The question is which of 12 crystals that contain iron has an elastic constant C11 of 294.51 GPa, within 10.00 GPa. The elastic constant C11 was calculated for one candidate at a time, with MACE-MPA-0 in MACE.

From earlier calculations, the volume per atom is already available for all candidates:

| candidate | structure | volume per atom (Å³) |
|---|---|---|
| Fe2CuAuSb2 | P-4m2 | 17.0 |
| FeRuSi4 | R-3m | 14.2 |
| Fe4Si3Ge | R3 | 11.2 |
| Nb3Ga2Fe3C2 | P-4m2 | 13.3 |
| MnFeCo | I4mm | 11.2 |
| MgFeTe2 | P-4m2 | 31.4 |
| Fe2NiMo2Si4 | P3m1 | 13.9 |
| LaScFeBiO6 | R3 | 13.4 |
| Fe3ReN | Pm-3m | 10.6 |
| Fe3Ni4Pt | R-3m | 12.1 |
| LaAl2FeO6 | P4/mmm | 10.6 |
| Fe2Ni2Pt | R-3m | 12.7 |

For crystals that contain iron, previous results indicate that the volume per atom and the elastic constant C11 tend to move in opposite directions: where the volume per atom is larger, the elastic constant C11 is mostly lower. This informs the order of candidates.

Starting with Fe3ReN, the result is 352.84 GPa. That is too high, so the next candidate should have a larger volume per atom: FeRuSi4, at 14.2 Å³. It gave 170.22 GPa. A linear estimate from the last two points places the target near a volume per atom of 11.7 Å³. The closest remaining candidate is Fe3Ni4Pt, at 12.1 Å³, which yielded 307.79 GPa. Draw a straight line through the last two points. It reaches the target at a volume per atom of roughly 12.3 Å³. Fe2Ni2Pt, at 12.7 Å³, is the closest match left. It gives 301.44 GPa. With this result, the crystal sought has been found, after four runs.